Let us find the pressure at which Si2CO6 (C2) reaches a lattice parameter c of 4.989 Å, to within 0.005 Å. We try settings one at a time, calculating each with VASP 6.6.1 at the LDA level. Only the settings 0, 2, 4, 6 and 8 GPa are open to us, so we work with these.

The first run, at 0 GPa, gives 5.044 Å. So far the result is too high. Here it helps that pressure usually shortens the lattice parameters. Following that, we move to 2 GPa, which gives 5.013 Å.

The last two runs define a straight line that meets the target at around 3.5 GPa. At 4 GPa, the closest setting, we get 4.989 Å. The result falls within the tolerance, so the search is finished after three runs.